## Searching crystals of space group P4/nmm for a target maximum zone-centre phonon frequency without LO shift

The target is a maximum zone-centre phonon frequency without LO shift of 187.67 cm⁻¹, with a tolerance of 10.00 cm⁻¹. We compute candidates from 12 crystals of space group P4/nmm one after the other, using LDA in GPAW 26.7.0.

The table below lists the volume per atom of each candidate from earlier calculations.

```json
[
  {"candidate": "NaCuS", "volume per atom (Å³)": 15.6},
  {"candidate": "TiCu", "volume per atom (Å³)": 13.4},
  {"candidate": "SrZnAsF", "volume per atom (Å³)": 17.9},
  {"candidate": "NaAgSe", "volume per atom (Å³)": 20.1},
  {"candidate": "BaZnAsF", "volume per atom (Å³)": 20.1},
  {"candidate": "NaCuSe", "volume per atom (Å³)": 17.6},
  {"candidate": "ZrSiS", "volume per atom (Å³)": 16.2},
  {"candidate": "CaAgTeF", "volume per atom (Å³)": 19.2},
  {"candidate": "LiBeAs", "volume per atom (Å³)": 13.8},
  {"candidate": "KLiS", "volume per atom (Å³)": 19.9},
  {"candidate": "LiZrSiP", "volume per atom (Å³)": 15.0},
  {"candidate": "CuI", "volume per atom (Å³)": 24.2}
]
```

Among crystals of space group P4/nmm, a larger volume per atom has mostly gone together with a lower maximum zone-centre phonon frequency without LO shift in earlier results, and the search makes use of this. Candidate one is NaCuSe, which yields 198.21 cm⁻¹. This is too high, so we take a crystal with a larger volume per atom next: CaAgTeF, whose volume per atom is 19.2 Å³. It gives 282.31 cm⁻¹. The result for CaAgTeF moves away from the target, against the rule of thumb. The volume per atom is not all that counts. We continue the search. Since the result is too high, we go to a larger volume per atom: NaAgSe, at 20.1 Å³, gives 180.85 cm⁻¹. The result lies within the tolerance. We take this crystal as the answer and end the search.